We want to find the biaxial strain in the (001) plane at which CuSe2 (Pnnm) has an in-plane stress of -0.992 GPa, give or take 0.200 GPa. The runs use PBEsol in SIESTA. For this question the available settings are -1.6, -0.8, +0.8 and +1.6 %. Intermediate values cannot be run.

Our starting point is +0.8 %, which gives 0.999 GPa. The result so far is too high, and more stretching needs more tensile stress. On that basis the search continues with -0.8 %, which returns -1.050 GPa. This meets the target of -0.992 GPa within the tolerance, so no further runs are needed.